The search is for one of 12 films with (001) faces with a band gap of 1.46 eV, give or take 0.10 eV. Each candidate is calculated in turn with PBEsol in VASP. We can start from earlier results, which give the following values of mean nearest-neighbour distance for the candidates.

```
candidate     crystal structure                     film  mean nearest-neighbour distance (Å)
TiMo2(001)                 Fmmm                    6.6 Å                                 2.65
Mg2ZnO3(001)               Immm                   17.9 Å                                 2.07
ScAlO3(001)                Pnma                    9.8 Å                                 1.91
BaSe(001)             rock salt                    9.8 Å                                 3.24
CeTe(001)                     –  12 Å, Te at the surface                                 3.09
TeSe(001)                P4/mmm                    9.4 Å                                 2.79
MgHf2O5(001)               Cmcm                    5.2 Å                                 1.92
HfN(001)              rock salt                   18.0 Å                                 2.21
SiO2(001)              P4_12_12                    8.8 Å                                 1.59
TiO2(001)                     –   7 Å, Ti at the surface                                 1.87
PbGeO3(001)                C2/m                   20.1 Å                                 1.95
Ni2Si(001)                 Pnma                    7.0 Å                                 2.28
```

For films with (001) faces, earlier results show that mean nearest-neighbour distance and band gap tend to move in opposite directions: a larger mean nearest-neighbour distance mostly means a smaller band gap. We use this to pick the next candidate. The first candidate is SiO2(001), with a band gap of 3.62 eV. The value lies above the target. A crystal with a larger mean nearest-neighbour distance should help, so Ni2Si(001) (2.28 Å) is next, giving 0.00 eV. The linear estimate from the last two results is a mean nearest-neighbour distance of about 2.00 Å. That makes PbGeO3(001), with 1.95 Å, the nearest remaining match, and it gives 1.21 eV. Drawing a straight line through the last two points suggests a mean nearest-neighbour distance of roughly 1.88 Å. The nearest remaining candidate is TiO2(001) (1.87 Å), which gives 1.54 eV. This crystal fits the target of 1.46 eV, and the search ends here.